**Pb6Te3SeS2 (Pmmm): biaxial strain in the (001) plane required for a given in-plane stress**

Calculations with PBEsol in the unnamed code were used to find at which biaxial strain in the (001) plane the in-plane stress of Pb6Te3SeS2 (Pmmm) came to 1.28 GPa, within 0.10 GPa. At no setting other than -1.5, -0.75, +0.75 and +1.5 % was a run possible.

The search began at +0.75 %, where the calculation gave 0.67 GPa. The result up to this point was too low. Because more stretching needs more tensile stress, the setting was changed to +1.5 %. This gave 1.25 GPa. The result lay within the tolerance around the target of 1.28 GPa, so no further run was made.